For Pt2Se3S (single layer), we look for the biaxial strain in its plane at which the band gap comes to 1.48 eV within 0.02 eV. All runs use r2SCAN and are done in GPAW. The crystal structures were relaxed beforehand with PBE. Runs can be done at 0, +1.2, +2.4 and +4.8 %, but not at any setting in between or beyond.

The search begins at 0 %, with a result of 1.55 eV. The first run used the setting at one end of the range, and its value came out too high. That leaves only settings on one side, so the next run uses +2.4 %. It gives 1.38 eV. From a straight line through the two latest results, the target should be reached at about +1.0 %. Running at +1.2 %, the nearest option, gives 1.47 eV. That falls close enough to 1.48 eV, and the search is done.

Here is the full list of runs, kept in the order in which we made them.

```
strain (%)  band gap (eV)
0                    1.55
2.4                  1.38
1.2                  1.47
```